Locating the number of layers that yields a desired band gap for BN (P-6m2)

The aim is a band gap of 4.507 eV (tolerance 0.009 eV) for BN (P-6m2), to be reached by varying the number of layers. Calculations use rVV10 in Quantum ESPRESSO. Only the settings 1, 2, 3 and 4 layers are admissible for the calculations.

The first run, at 3 layers, gives 4.413 eV. Too low, but a single point leaves the direction open, so a second run follows at 4 layers. It yields 4.331 eV.

Since the value moved away from the target, the search turns to 1 layer, which returns 4.506 eV. The run at 1 layer gives 4.506 eV, which meets the target of 4.507 eV after three runs.